**Crystals of space group P6/mmm screened by Grüneisen parameter**

Of 14 crystals of space group P6/mmm, one with a Grüneisen parameter of 1.67, within 0.03, is sought. Each candidate is calculated in turn with PET-OMAD-S in UPET.

Debye temperature of the candidates, from earlier calculations:

| candidate | elastic Debye temperature (K) |
|---|---|
| HfAl3B8 | 742 |
| ZrB2 | 863 |
| Ti | 427 |
| YCu5 | 332 |
| Mg3ScB8 | 1052 |
| Hf3TaB8 | 648 |
| YZn5 | 347 |
| VB2 | 1111 |
| YRu3B2 | 470 |
| InNi | 304 |
| Hf3AlB8 | 673 |
| LuYCo6B4 | 544 |
| LaZn5 | 293 |
| SrGa2 | 262 |

Earlier results for crystals of space group P6/mmm show that those with a higher Debye temperature mostly have a smaller Grüneisen parameter. This guides the choice among the candidates.

First, YRu3B2. Result: 1.98. Too high. Next candidate, higher in Debye temperature: HfAl3B8 (742 K), with 1.65. The result matches the target 1.67, so this is the crystal looked for. The search stops after two runs.